The aim here is to identify, among 12 crystals of space group Pmn2_1, a crystal whose density equals 6.8 g/cm³ within 0.3 g/cm³. Candidates are calculated one after another with PBE in Quantum ESPRESSO 7.5.

For each candidate, the mean atomic mass is already available and is listed below.

| candidate | mean atomic mass (u) |
|---|---|
| HfTiO4 | 48.39 |
| ZnNiB | 44.96 |
| MgMnTe2 | 83.61 |
| HfTiN | 80.12 |
| AuRhGe2 | 111.28 |
| NiPdGe2 | 77.59 |
| PdPtSi2 | 89.42 |
| TiNbB2 | 40.60 |
| Al2NiPt | 76.93 |
| Nb4CN3 | 53.21 |
| Ti2PdPtSi2 | 75.57 |
| PdPtSiGe | 100.55 |

Among crystals of space group Pmn2_1, a higher mean atomic mass has in earlier results mostly gone together with a higher density. The search draws on this tendency. The search begins with NiPdGe2, whose density is calculated to be 8.5 g/cm³. The result lies above the target. A candidate with a lower mean atomic mass is therefore selected, namely Nb4CN3, at 53.21 u, and its calculation yields 8.2 g/cm³. To lower the result, the search moves to a lower mean atomic mass, selecting TiNbB2 (40.60 u). The value obtained is 6.1 g/cm³. On a linear estimate, the target should be met at a mean atomic mass near 44.80 u. ZnNiB, with a mean atomic mass of 44.96 u, is the nearest of the remaining crystals and gives 6.9 g/cm³. With this value, the crystal meets the target of 6.8 g/cm³ and the search is complete after four runs.